This search looks for the pressure at which the lattice parameter c of BN (P-6m2) comes to 6.26 Å, within 0.01 Å. Each run uses rev-vdW-DF2 in VASP. Only the values 0, 0.5, 1 and 1.5 GPa can be sampled in the calculations.

A first run at 0 GPa yields 6.48 Å.

The value so far is too high. We know that pressure usually shortens the lattice parameters. The next run therefore used 1 GPa. It gave 6.32 Å.

From a straight line through the last two points, the target lies at about 1.38 GPa. The run at 1.5 GPa gives 6.26 Å.

This value is close enough to the target. The search is complete after three runs.